Here the question is which of 11 crystals that contain arsenic gives a density of 3.95 g/cm³. A deviation of 0.10 g/cm³ is allowed. The density is calculated candidate by candidate, using PBEsol in VASP 6.6.1.

Each candidate comes with a known mean atomic mass. The values are listed here.

```json
[
  {"candidate": "CaBe2As2", "structure": "P-3m1", "mean atomic mass (u)": 41.59},
  {"candidate": "BaZn2As2", "structure": "I4/mmm", "mean atomic mass (u)": 83.59},
  {"candidate": "Ga5InSb5As", "structure": "Pmm2", "mean atomic mass (u)": 95.60},
  {"candidate": "Al4B2As5P", "structure": "Cm", "mean atomic mass (u)": 44.59},
  {"candidate": "Ga5InAs2P4", "structure": "Cm", "mean atomic mass (u)": 61.43},
  {"candidate": "BaPd2AsP", "structure": "P4mm", "mean atomic mass (u)": 91.21},
  {"candidate": "In8As5P3", "structure": "Amm2", "mean atomic mass (u)": 86.63},
  {"candidate": "Al3InAs4", "structure": "R3m", "mean atomic mass (u)": 61.93},
  {"candidate": "CrAs4H12ICl2", "structure": "C2/m", "mean atomic mass (u)": 28.08},
  {"candidate": "AlGa3InSb4As", "structure": "Cm", "mean atomic mass (u)": 91.29},
  {"candidate": "BaAgAs", "structure": "P6_3/mmc", "mean atomic mass (u)": 106.71}
]
```

For crystals that contain arsenic, earlier results link two properties. When the mean atomic mass is higher, the density is mostly higher. The search follows this trend.

First comes Ga5InAs2P4. Its result is 4.70 g/cm³. That is too high. So the next crystal should have a lower mean atomic mass. The choice is Al4B2As5P, with a mean atomic mass of 44.59 u. It gives 3.88 g/cm³. That is close enough to 3.95 g/cm³. So this crystal is the answer. It took two runs.